Finding the biaxial strain in the (001) plane that gives TiGa3 (I4/mmm) a chosen density

For TiGa3 (I4/mmm), the density should reach 6.80 g/cm³, within 0.01 g/cm³. The biaxial strain in the (001) plane needed is found with r2SCAN in the unnamed plane-wave code. The choice is limited to -0.5, 0, +0.5 and +1 %, since runs are possible only there.

At 0 %, the first run gives 6.91 g/cm³.
So far the result is too high, and stretching a crystal usually lowers its density. The search therefore continues with +0.5 %, giving 6.86 g/cm³.
A linear estimate from the last two runs puts the target near +1.10 %. The closest available setting is +1 %, which gives 6.81 g/cm³.
That is close enough to 6.80 g/cm³. The search needed three runs in all.